Setting the pressure to reach a chosen density in WSe2 (P6_3/mmc)

This section looks at the density of WSe2 (P6_3/mmc). We look for the pressure where it equals 9.528 g/cm³, within 0.020 g/cm³. All runs use PBE+D3(BJ) in the unnamed code. The runs are limited to 0, 0.5, 1, 1.5 and 2 GPa.

At 2 GPa, the first run gives 9.864 g/cm³. The result was too high, so the setting had to change. From physics, pressure raises the density. This points to 1.5 GPa, which gave 9.789 g/cm³. From the last two runs, a straight line puts the target near -0.24 GPa. We use 0 GPa, which is nearest. This gives 9.532 g/cm³. This result is within the tolerance. The search took three runs in total.